Here's the question: at which biaxial strain in the (001) plane does the density of Ga4Tl4Se7S (Pm) reach 6.375 g/cm³, to within 0.010 g/cm³? We answer it with PET-OMat-S+D3(BJ) calculations in UPET. Before guessing, remember that the setting can only be 0, +1, +2 and +3 %, because those are the runs we are able to do.

At +3 %, the first calculation comes out at 6.230 g/cm³.

So far the result is too low. We know that stretching a crystal usually lowers its density. That points us to +2 %, which comes out at 6.299 g/cm³.

A linear estimate from the last two runs points to about +0.9 %. Taking the nearest available setting, +1 %, we get 6.376 g/cm³.

Close enough to 6.375 g/cm³, and the search ends after three runs.